Using the chgnet package and CHGNet 0.3.0, a series of runs was performed on BaS (rock salt) to locate the biaxial strain in the (110) plane at which its density equals 4.223 g/cm³ within 0.005 g/cm³. Runs can be carried out at -2.4, -1.6, -0.8 and 0 % and at no other settings.

The search begins at −2.4 %, where the result is 4.312 g/cm³. So far the value is too high. It is known that stretching a crystal usually lowers its density. The search therefore continues with −1.6 %, and the result is 4.282 g/cm³. A linear estimate from the last two results places the target near −0.03 %, so the next run is made at 0 %, yielding 4.221 g/cm³. This agrees with the target of 4.223 g/cm³ within the tolerance, and the search ends after three runs.